We look for the biaxial strain in the (0001) plane at which the mean nearest-neighbour distance of GeC (P3m1) equals 1.984 Å, allowing a tolerance of 0.003 Å. The answer comes from calculations with MACE-MPA-0 in MACE 0.3.16. For this question, results exist at -4.5, -3, -1.5 and 0 % only.

A first calculation at 0 % yields 2.001 Å. Because stretching a crystal usually moves its atoms apart, a result that is too high tells us which side to search on. The next run uses -1.5 % and gives 1.982 Å. This meets the target within the tolerance, and the search stops after two runs. Exactly 1.984 Å would lie at about -1.34 %, according to an interpolation between the runs.